To find the biaxial strain in the (001) plane at which Cu2O (Pn-3m) attains an in-plane stress of −0.19 GPa, within 0.02 GPa, we performed a series of PET-OMat-S calculations with UPET 0.3.1. Since runs are possible only at -1.5, -0.75, +0.75 and +1.5 %, the answer is restricted to these values.

Starting at +1.5 %, we obtain −0.23 GPa.

The opening run used an extreme setting and fell short of the target. This left settings on only one side to test, so −0.75 % was tried next and yielded 0.30 GPa.

Because the values at −0.75 % and +1.5 % lie on either side of the target, the following run was placed at +0.75 %, in between, and gives −0.19 GPa.

This is close enough to the target of −0.19 GPa to fall within the tolerance, which ended the search.